## Searching among crystals that contain sulfur for a prescribed minimum direct gap

Among 12 crystals that contain sulfur, we look for one whose minimum direct gap comes to 1.69 eV within 0.08 eV, calculating the minimum direct gap with LDA in GPAW for one candidate after another. All structures had first been relaxed with PBE, and the present calculations were carried out on these relaxed structures. The candidates are listed below together with their mean atomic mass, which is known already.

| candidate | mean atomic mass (u) |
|---|---|
| Pb6SeS5 (P-3m1) | 124 |
| Al4Te2SeS (Pm) | 59 |
| KYS2 (R-3m) | 48 |
| Pb5Se3S2 (C2/m) | 134 |
| Al2SeS (Pmn2_1) | 41 |
| CdPbTeS (R3m) | 120 |
| Cd3HgS4 (P3m1) | 83 |
| Zr4SN4O (Cm) | 47 |
| Cd2TeS (P-4m2) | 96 |
| TaNbS5 (Cm) | 62 |
| Pb2SeS (P4mm) | 131 |
| Sr3Se2S (P-6m2) | 75 |

Earlier results for crystals that contain sulfur show that those with a higher mean atomic mass mostly have a smaller minimum direct gap. This guides the choice among the candidates.

Taking TaNbS5 as the first candidate, we obtain a minimum direct gap of 0.72 eV. The value is below the target, and the next candidate is therefore Al2SeS, whose mean atomic mass of 41 u is lower. Its result is 1.66 eV. With this value inside the tolerance, the crystal in question has been found.